Search over share of As replaced by P for a chosen lattice parameter c of Al2SbAs (P-4m2)

The question for this entry: at which share of As replaced by P does the lattice parameter c of Al2SbAs (P-4m2) reach 5.909 Å, within 0.005 Å? We answer it with r2SCAN+D3(BJ) calculations in VASP 6.6.1. Only 0, 25, 50, 75 and 100 % are available as settings for a run.

We start at 25 % and get 5.885 Å.

We are below the target and do not yet know which way to move. So the next run is at 75 %, which gives 5.837 Å.

The value moved away from the target, so we switch sides and run at 0 %. The result is 5.910 Å.

The result lies within the tolerance, and we stop the search at this point.